The goal is to find the strain along [001] under uniaxial stress at which the mean nearest-neighbour distance of AlIn5P6 (P-4m2) comes to 2.5313 Å, give or take 0.0004 Å. The tool for this is GFN1-xTB, run in tblite. Runs were possible at a fixed set of values, namely -2.4, -1.2, 0, +1.2 and +2.4 %.

A first run at 0 % returns 2.5334 Å.

So far the value is too high. Physics tells us that stretching a crystal usually moves its atoms apart. That points the search toward -1.2 %. The run there gives 2.5314 Å. This result is close enough to the target of 2.5313 Å. The search is over after two runs.